### Finding the share of Na replaced by Li that gives Na (bcc) a set mean nearest-neighbour distance

Using r2SCAN in GPAW 26.7.0, we searched for the share of Na replaced by Li giving a mean nearest-neighbour distance of 3.036 Å for Na (bcc), to within 0.030 Å. The search was limited to the settings for which runs were possible, namely 0, 37.5, 87.5 and 100 %.

The search began at 37.5 %, with a result of 3.448 Å.

The value was above the target, and the direction was not yet known, so we tried 87.5 % next. This gave 3.112 Å.

A straight line through the last two runs reached the target at about 99 %. The nearest available setting was 100 %, which gave 3.019 Å.

That result lay close enough to the target of 3.036 Å, so no further runs were made.